Our question concerns Al2In3As2P3 (Cm): for which biaxial strain in the (001) plane is its density equal to 4.215 g/cm³, within a tolerance of 0.007 g/cm³? We answer it by calculation, using UPET with PET-OMat-S. In the present case, a calculation can be run at -1.5, -0.75, 0, +0.75 and +1.5 % only.

To begin with, we try 0 %, and the result is 4.248 g/cm³. The current value is too high. From physics we expect the following: stretching a crystal usually lowers its density. Following this, we continue with +0.75 % and obtain 4.212 g/cm³. The value agrees with the target of 4.215 g/cm³ within the tolerance, which concludes the search after two runs.